At which biaxial strain in the (010) plane does the volume per atom of TiNbV2Si4 (Pmmm) come to 13.929 Å³, to within 0.020 Å³? We answer this question with PET-OMat-S calculations in UPET 0.3.1. Calculations are available only at the following settings: -2, -1, 0, +1 and +2 %.

A first calculation at 0 % gives a value of 14.195 Å³. We know from physics that stretching a crystal usually gives it more volume. With the present value too high, the appropriate next setting is −2 %, and the calculation there gives 13.943 Å³. This agrees with the target within the tolerance, and the search concludes.